Finding the biaxial strain in the (11-20) plane that gives Al2Ga2SbAs3 (R3m) the wanted density

In this exercise, the biaxial strain in the (11-20) plane is varied until the density of Al2Ga2SbAs3 (R3m) lies within 0.010 g/cm³ of 4.421 g/cm³. The density is calculated with PBEsol in VASP. You may choose from 0, +1.5, +3 and +4.5 %, and no other settings are possible.

We start at 0 % and obtain 4.615 g/cm³.

So far the result is too high, and it is known that stretching a crystal usually lowers its density. The search therefore continues with +3 % and obtains 4.420 g/cm³.

Since this is within the tolerance, no further runs are needed. In total the search took two runs.